## Search for the share of In replaced by Sc at which InN (rock salt) reaches a target volume per atom

At which share of In replaced by Sc does the volume per atom of InN (rock salt) reach 11.51 Å³, within 0.06 Å³? Calculations with r2SCAN in VASP answer this. The settings open to calculation are 0, 25, 50, 75 and 100 %, and no others.

Starting at 0 % gives 12.66 Å³. Run one, at the limit of the range, gave too high a value, which leaves the settings on one side. Of these, 50 % is next and yields 12.12 Å³. The change was in the right direction but insufficient, so 100 % is next: 11.47 Å³. This is within the tolerance. The search is complete after three runs.

Each run described above appears in the following table, in chronological order.

| share replaced (%) | volume per atom (Å³) |
|---|---|
| 0 | 12.66 |
| 50 | 12.12 |
| 100 | 11.47 |